Among 12 crystals that contain phosphorus, the one with a shear modulus of 40.9 GPa, within 4.0 GPa, was sought. The shear modulus was calculated for one candidate at a time at the PET-MAD-S 1.6+D3(BJ) level with UPET 0.3.1. For each candidate, the mean nearest-neighbour distance obtained in earlier calculations is summarized in the table below.

```json
[
  {"candidate": "GaInAsP", "structure": "Pmm2", "mean nearest-neighbour distance (Å)": 2.4455},
  {"candidate": "Al2BAsP2", "structure": "I-4m2", "mean nearest-neighbour distance (Å)": 2.2272},
  {"candidate": "CsK2P", "structure": "Heusler", "mean nearest-neighbour distance (Å)": 3.4780},
  {"candidate": "AlGa4Sb3AsP", "structure": "P1", "mean nearest-neighbour distance (Å)": 2.4887},
  {"candidate": "Ga2In2SbAs2P", "structure": "C2", "mean nearest-neighbour distance (Å)": 2.4698},
  {"candidate": "AgPO3", "structure": "Fd-3m", "mean nearest-neighbour distance (Å)": 1.8477},
  {"candidate": "GaIn2As2P", "structure": "P-4m2", "mean nearest-neighbour distance (Å)": 2.5099},
  {"candidate": "AlBPN", "structure": "P3m1", "mean nearest-neighbour distance (Å)": 1.7742},
  {"candidate": "SnPI", "structure": "Cm", "mean nearest-neighbour distance (Å)": 2.6956},
  {"candidate": "GaBPN", "structure": "P3m1", "mean nearest-neighbour distance (Å)": 1.7747},
  {"candidate": "Al2AsP", "structure": "P-4m2", "mean nearest-neighbour distance (Å)": 2.3920},
  {"candidate": "GaBP2", "structure": "R3m", "mean nearest-neighbour distance (Å)": 2.0652}
]
```

Earlier results for crystals that contain phosphorus show that those with a larger mean nearest-neighbour distance mostly have a lower shear modulus. This trend was used to guide the choice of candidates.

A value of 32.3 GPa was obtained for the first candidate, GaIn2As2P. The result lay below the target. Accordingly, a candidate with a smaller mean nearest-neighbour distance was selected, namely Al2AsP (2.3920 Å), which gave 43.6 GPa. This crystal matches the target of 40.9 GPa within the tolerance and was accordingly taken as the result of the search.